**Setting the lattice parameter a of Ti2O (CdI2 type) by adjustment of share of O replaced by N**

Calculations with HISS in the unnamed code are used to find the share of O replaced by N that brings the lattice parameter a of Ti2O (CdI2 type) to 2.9225 Å within 0.0007 Å. Calculations are available only at the following settings: 0, 5.56, 11.11 and 25 %.

The first run, at 25 %, gives 2.9308 Å. The first run used the setting at one end of the available range, and its result was too high. Only settings on one side therefore remain, and the next run uses 11.11 %. It gives 2.9227 Å. The result is close enough to the target, and the search stops after two runs.